Screening crystals of space group P6_3/mmc for a target maximum zone-centre phonon frequency without LO shift

Which of 11 crystals of space group P6_3/mmc has a maximum zone-centre phonon frequency without LO shift of 528.10 cm⁻¹, to within 20.00 cm⁻¹? We calculate the maximum zone-centre phonon frequency without LO shift for one candidate at a time, using MACE-MPA-0 in MACE 0.3.16. Earlier calculations give the bulk modulus for every candidate, as shown here.

```
candidate  bulk modulus (GPa)
CoCuSn                  123.6
In2CuSn3                 42.7
ZrAlNi2                 150.5
LiGaC                    76.2
CrMoN2                  394.1
Zn4AlGaO7               153.6
Nb2SiAs                 151.7
Mg3Sn                    42.2
LuTaN2                  320.1
CuAg2Sn3                 53.4
YAlRu3Si                159.0
```

For crystals of space group P6_3/mmc, earlier results suggest that the maximum zone-centre phonon frequency without LO shift is mostly higher where the bulk modulus is higher. This is our guide in choosing the next candidate. We start with Nb2SiAs, whose maximum zone-centre phonon frequency without LO shift comes out as 358.98 cm⁻¹. The result is below the target, so the next candidate should have a higher bulk modulus. We choose LuTaN2, with 320.1 GPa, and get 674.75 cm⁻¹. That is too high, so we pick a crystal with a lower bulk modulus: YAlRu3Si, whose bulk modulus is 159.0 GPa. It gives 365.63 cm⁻¹. It is worth pausing to see why we stop here. The guiding rule, together with what we have calculated, tells us that bulk modulus ought to lie between 159.0 GPa and 320.1 GPa. When we check the remaining candidates, none of them does. The best result we obtained was for LuTaN2, at 674.75 cm⁻¹, after three runs in all.